## Matching a target density of states near the Fermi level across crystals that contain bismuth

Which of 10 crystals that contain bismuth has a density of states near the Fermi level of 0.18 states/eV per atom, within 0.01 states/eV per atom? We calculate the density of states near the Fermi level one candidate at a time with LDA in SIESTA. A relaxation with r2SCAN provides the crystal structures for these calculations. For each candidate we already know the mean atomic mass, as listed below.

| candidate | mean atomic mass (u) |
|---|---|
| GaNiIrBi (Pmn2_1) | 132 |
| Zr2AlRh4Bi (R-3m) | 104 |
| Bi4SbIO4 (C2/m) | 115 |
| ZnCu6Bi (Pmm2) | 82 |
| BaNaNbBiO6 (F-43m) | 56 |
| NaSrNbBiO6 (F-43m) | 51 |
| SrPd2BiAs (I4mm) | 117 |
| InPd2Bi (Pmn2_1) | 134 |
| Cd3Bi2 (Pn-3m) | 151 |
| Bi2S3 (R-3m) | 103 |

Earlier results for crystals that contain bismuth show that those with a higher mean atomic mass mostly have a higher density of states near the Fermi level. We use this to guide the choice. For GaNiIrBi, the first candidate, we get 0.51 states/eV per atom. Too high, so we pick BaNaNbBiO6, with a lower mean atomic mass of 56 u, and get 0.18 states/eV per atom. That makes this crystal the one we want, and we stop here.